The search seeks, among 14 crystals that contain magnesium, one with a formation energy of -0.55 eV/atom to within 0.06 eV/atom, calculating each candidate in turn with PBE in VASP.

The table lists the mean nearest-neighbour distance of each candidate as obtained in earlier calculations.

```
candidate,structure,mean nearest-neighbour distance (Å)
Mg2Sc,I4_1/amd,3.07
MgZn2CdTe3Se,Pm,2.64
Mg10GeBi,C2,3.09
MgSc2Si2O8,P-3c1,1.73
MgZn2,P6_3/mmc,2.73
MgZnGe2O4,Pm,1.93
MgZnCd2S4,I-4,2.43
Mg3Zn5Te8,Pm,2.70
MgSiSb2,Pna2_1,2.66
Mg5Hg3Se4S4,R3m,2.55
MgHg,R-3m,2.98
MgPt3N3F3,Pm,1.92
MgAlInS4,Imma,2.48
MgAl2In2CdS8,Imm2,2.48
```

For crystals that contain magnesium, earlier results indicate that the formation energy mostly rises with the mean nearest-neighbour distance: a larger mean nearest-neighbour distance usually means a higher formation energy. This informs the selection.

MgZn2 is taken first and gives -0.13 eV/atom. To lower the result, MgAlInS4, with a smaller mean nearest-neighbour distance of 2.48 Å, is calculated next: -0.98 eV/atom. From the last two results, a linear estimate gives a mean nearest-neighbour distance of about 2.61 Å. The closest candidate left is MgZn2CdTe3Se (2.64 Å), which gives -0.60 eV/atom. This crystal meets the criterion, and the search concludes after three runs.